Using PBEsol in VASP, we look through 14 films with (11-20) faces that contain selenium one by one for a work function of 5.064 eV, within 0.050 eV.

The mean nearest-neighbour distance of each candidate is already known from earlier calculations and is listed below.

```
candidate,crystal structure,film,mean nearest-neighbour distance (Å)
Pb2TeSe(11-20),R-3m,6.7 Å,3.0281
ZnCuSe2(11-20),R3m,5.8 Å,2.3378
CrSe(11-20),NiAs type,3.7 Å,2.4423
Cd3Se2S(11-20),P-3m1,5.9 Å,2.7135
ZrHfSe4(11-20),R-3m,9.9 Å,2.6150
Ni3Se2S(11-20),–,"10 Å, S at the surface",2.2814
KTiSe2(11-20),R3m,5.6 Å,2.6628
GaIn2Te2Se(11-20),P3m1,8.4 Å,2.7389
PdTeSe(11-20),P3m1,9.8 Å,2.5039
NiCuTeSe(11-20),R3m,5.5 Å,2.4108
PtTeSe(11-20),P3m1,7.8 Å,2.5095
NiTeSe(11-20),P3m1,9.3 Å,2.3638
Ni2TeSe(11-20),–,"8 Å, Se at the surface",2.4404
Bi2TeSe(11-20),R-3m,9.4 Å,2.8916
```

Previous results for films with (11-20) faces that contain selenium point to a trend: a larger mean nearest-neighbour distance mostly comes with a smaller work function. The search follows this trend.

The search begins with Cd3Se2S(11-20), giving 5.000 eV.

This is below the target, so we move to a crystal with a smaller mean nearest-neighbour distance, namely KTiSe2(11-20) (2.6628 Å), which gives 3.241 eV.

Contrary to the rule of thumb, KTiSe2(11-20) takes us further from the target. The mean nearest-neighbour distance evidently does not decide everything, and we carry on. Since the value is too low, a crystal with a smaller mean nearest-neighbour distance comes next. That is Ni3Se2S(11-20), at 2.2814 Å, and it yields 5.223 eV.

From a straight line through the last two results, the mean nearest-neighbour distance we want is about 2.3120 Å. The nearest remaining candidate is ZnCuSe2(11-20) (2.3378 Å), giving 5.659 eV.

Against the rule of thumb, ZnCuSe2(11-20) ends up further from the target. The mean nearest-neighbour distance is therefore only part of the picture, and the search continues. Since the value is too high, a crystal with a larger mean nearest-neighbour distance comes next. That is PtTeSe(11-20), at 2.5095 Å, and it yields 5.046 eV.

This crystal is the one sought, which ends the search after five runs.